**Looking through crystals that contain zirconium for a given bulk modulus**

Which of these 11 crystals that contain zirconium has a bulk modulus of 253.5 GPa, within 7.0 GPa? We find out by running PET-OMat-S in UPET 0.3.1 on one candidate at a time. Earlier calculations already give the formation energy of each candidate, so we list them here.

```
candidate	formation energy (eV/atom)
Zr3Ti4N7 (Immm)	-1.748
Zr4CoIr7 (C2/m)	-0.669
Zr2TaWN2 (P4mm)	-0.485
ZrSi5Ge4C2 (Cm)	0.134
ZrNb4N5 (C2/m)	-1.117
ZrAg3B2 (P6/mmm)	0.560
Zr2TaNbN4 (P-6m2)	-1.428
ZrHfSi2 (Pmc2_1)	-0.877
Zr3N2 (R3m)	-1.426
Zr2VC (P6_3/mmc)	-0.223
ZrZn2 (cubic Laves)	-0.303
```

If we look at earlier results for crystals that contain zirconium, a higher formation energy mostly comes with a lower bulk modulus. We choose the next candidate with that in mind. We begin with Zr2VC and get 118.7 GPa. That lands too low. We choose Zr3Ti4N7, which has a lower formation energy of −1.748 eV/atom, and get 249.4 GPa. This crystal fits 253.5 GPa, and the search ends here after two runs.